# The minimum direct gap of Na3BN2 (P2_1/c) as a function of biaxial strain in the (100) plane

The question taken up next concerns Na3BN2 (P2_1/c): which biaxial strain in the (100) plane gives it a minimum direct gap of 1.837 eV, to within 0.005 eV? It is settled by calculations with PBEsol in VASP 6.6.1. Calculations are available at -1.6, -0.8, 0, +0.8 and +1.6 % and at no other settings.

Starting at 0 % gives a value of 1.827 eV. With only one value, and that one below the target, the direction of the next step is not yet known. A run at +0.8 % is therefore added, giving 1.801 eV. That step moved the value away from the target. The search therefore turns to the other side, to -0.8 %, which gives 1.854 eV. No available setting meets the target of 1.837 eV within the tolerance. It lies between the results for -0.8 % and 0 %, which are neighbours, and the nearer one is 0 %, giving 1.827 eV. Joining the two results by a straight line gives about -0.30 %.